Strain along the line at right angles to a shortest lattice vector under uniaxial stress as a control on the electron affinity of MoO3 (single layer)

The aim here is to find the strain along the line at right angles to a shortest lattice vector under uniaxial stress at which MoO3 (single layer) attains an electron affinity of 6.64 eV, to within 0.01 eV. The electron affinity is computed with r2SCAN in VASP 6.6.1. The geometries were taken from an earlier relaxation with PBE. It should be kept in mind that the calculations were restricted to -1, -0.5, 0, +0.5 and +1 %.

Starting at 0 %, the result is 6.69 eV. As the result is too high and the direction of change is not yet known, a second calculation at +0.5 % follows, giving 6.63 eV.

This meets the target of 6.64 eV within the tolerance, which concludes the search after two runs. Between the calculated points, exactly 6.64 eV corresponds to roughly +0.417 %.